# Target band gap in crystals of space group I-42d

Target: a band gap of 1.26 eV, within 0.10 eV. Candidates: 9 crystals of space group I-42d. Method: LDA in VASP 6.6.1, one candidate at a time. Before these calculations, all structures had been relaxed with PBEsol.

Each candidate's mean atomic mass is already known. It is listed below.

| candidate | mean atomic mass (u) |
|---|---|
| CdGeAs2 | 83.7 |
| GeSnP2 | 63.3 |
| GePbP2 | 85.4 |
| InAgSe2 | 95.2 |
| LiInSe2 | 69.9 |
| CdCN2 | 38.1 |
| InCuSe2 | 84.1 |
| SiS2 | 30.7 |
| NaPN2 | 20.5 |

In earlier results for crystals of space group I-42d, the mean atomic mass and the band gap mostly move in opposite directions. A higher mean atomic mass points to a smaller band gap. This guides the search.

We start with InCuSe2. It gives 0.00 eV. This falls short. The next candidate, GeSnP2, has a lower mean atomic mass of 63.3 u. Its result is 0.00 eV. The result is below the target. Next is SiS2, whose mean atomic mass is lower, at 30.7 u. It gives 2.86 eV. This is too high. So a crystal with a higher mean atomic mass is next: CdCN2, with 38.1 u. It gives 2.47 eV. After four runs, the search stopped without a hit. The expected range for the mean atomic mass is 38.1 u to 63.3 u. This follows from the results and the rule used to pick candidates. No untried candidate is inside this range. The best result was 2.47 eV, for CdCN2.